At which biaxial strain in the (0001) plane does the maximum atomic spin moment of VPtSe3S (P3m1) reach 1.10 μB, within 0.01 μB? Calculations with PBE+D3(BJ) in GPAW answer this. Calculations can be run at -4.5, -3, -1.5 and 0 % only.

First run at 0 %: 1.34 μB. Because the first run, at the end of the range, already came out too high, the search moves to the remaining side and continues with -1.5 %: 1.29 μB.

Right direction, too short a step. The next run, at -3 %, gives 1.23 μB. The last step went the right way but not far enough. At -4.5 % the result is 1.10 μB. That is close enough to the target, so the search stops here.

The table below gives every run in order of execution.

\begin{tabular}{lr}
\hline
strain (\%) & max. spin moment of an atom (μB) \\
\hline
0 & 1.34 \\
-1.5 & 1.29 \\
-3 & 1.23 \\
-4.5 & 1.10 \\
\hline
\end{tabular}